For HfWO5 (Pmn2_1), the biaxial strain in the (100) plane is adjusted until the calculated effective electron mass lies within 0.007 mₑ of 0.855 mₑ. All runs use PBE in VASP. Calculations are available only at the following settings: -1, 0, +1 and +2 %.

The search begins at 0 %, where the value obtained is 0.757 mₑ.

Too low. With one point the direction is undetermined, so the next run is at −1 %: 0.724 mₑ.

The previous step went the wrong way. Reversing direction, a run at +2 % gives 0.855 mₑ.

The value at +2 %, 0.855 mₑ, satisfies the target of 0.855 mₑ.